There are 13 crystals of four elements to choose from. The aim is a Debye temperature of 569.67 K, within 10.00 K. Candidates are calculated one after the other with r2SCAN in the unnamed code.

We begin with known results. Earlier calculations provide the volume per atom of each candidate, as listed below.

| candidate | structure | volume per atom (Å³) |
|---|---|---|
| AlGa2In3As6 | C222 | 25.512 |
| SrMnWO6 | P312 | 13.294 |
| Y3Sc2InAs6 | P3m1 | 23.023 |
| Li2HgSiSe4 | I-42m | 24.003 |
| Sc2Ga4FeGe2 | I4/mmm | 17.030 |
| Mn2FeP6C6 | P-31m | 16.734 |
| Al3Ga3SbAs5 | P3m1 | 23.785 |
| HfMnIrGe | F-43m | 14.616 |
| Mg2CdHg3O6 | C2/m | 14.305 |
| TiTaAlMo | P4mm | 16.373 |
| GaIn3Sb2As2 | Fmm2 | 30.174 |
| AlGaInN3 | P6_3mc | 12.396 |
| ScInSi2O7 | C2 | 11.761 |

We draw on earlier results for crystals of four elements. In these, a larger volume per atom usually comes with a lower Debye temperature. The search is guided accordingly. The starting candidate is Sc2Ga4FeGe2. The value obtained is 363.56 K. The value is too low. A smaller volume per atom is called for, so ScInSi2O7 comes next (11.761 Å³). The result is 609.73 K. A straight line through the two latest results suggests a volume per atom of about 12.618 Å³. Since AlGaInN3 lies nearest, at 12.396 Å³, it is calculated next. The value is 569.10 K. The calculation for AlGaInN3 gives 569.10 K, which meets the target of 569.67 K. This required three runs.